Task: find the share of La replaced by Y at which the lattice parameter a of LaH2F (P6/mmm) reaches 3.802 Å, within 0.020 Å. Calculations use PBEsol in the unnamed code. The search is confined to 0, 33.3, 66.7 and 100 %, since runs are possible at these settings only.

The first run, at 0 %, gives 4.143 Å. With 33.3 %, the next run gives 4.034 Å. This follows from the first run, which used the outermost setting and returned a value that was too high, so only one side of the range was left to search. The change was in the right direction but too small, so 66.7 % is run next and gives 3.927 Å. The value moved toward the target without reaching it. A run further on, at 100 %, yields 3.816 Å. That meets the target of 3.802 Å within the set tolerance, so no further runs are needed.